Effect of share of Cl replaced by I on the mean nearest-neighbour distance of KCl (rock salt)

Goal: find the share of Cl replaced by I at which KCl (rock salt) has a mean nearest-neighbour distance of 3.244 Å, within 0.020 Å. We use PET-OMAD-S calculations in UPET 0.3.1. Values are available at 0, 25, 50, 75 and 100 %. Other settings have no entries.

The search begins at 100 %, with a result of 3.503 Å. At the end setting of the first run, the value was too high. So the search can only move one way. 50 % comes next, with a result of 3.343 Å. A linear estimate places the target at about 19 %. So the next run is at 25 %, which gives 3.247 Å. That is within the tolerance. In total the search took three runs.